We searched for the biaxial strain in the (0001) plane that gave Si7SnC8 (P3m1) a minimum direct gap of 2.264 eV, within 0.030 eV. The calculations used PBE in VASP 6.6.1. We did not relax the structures here. That had been done earlier with r2SCAN. The answer had to come from runs at -2.4, -1.2, 0, +1.2 and +2.4 %. Those were the only settings allowed.

The search began at 0 %, which gave 2.508 eV. This was too high. With one run only, the direction was unknown. A run at -1.2 % gave 2.245 eV.

That fell within the tolerance. No further run was needed. An interpolation between the runs placed exactly 2.264 eV at about -1.11 %.